**Target mean nearest-neighbour distance for Sc2InN3 (P-3m1) through adjustment of the biaxial strain in the (0001) plane**

For Sc2InN3 (P-3m1), we search for the biaxial strain in the (0001) plane that brings the mean nearest-neighbour distance to 2.274 Å within 0.002 Å. Each run is an r2SCAN+D3(BJ) calculation in the unnamed plane-wave code. We can run the calculation at 0, +1, +2 and +3 %, and at no other setting.

The first run, at 0 %, gives 2.252 Å. The result so far is too low, and stretching a crystal usually moves its atoms apart. On that basis the search continues with +1 %, which returns 2.263 Å. A straight line through the last two runs reaches the target at about +2.0 %. The nearest available setting is +2 %, which gives 2.275 Å. With this result inside the tolerance, the search is complete. It took three runs in total.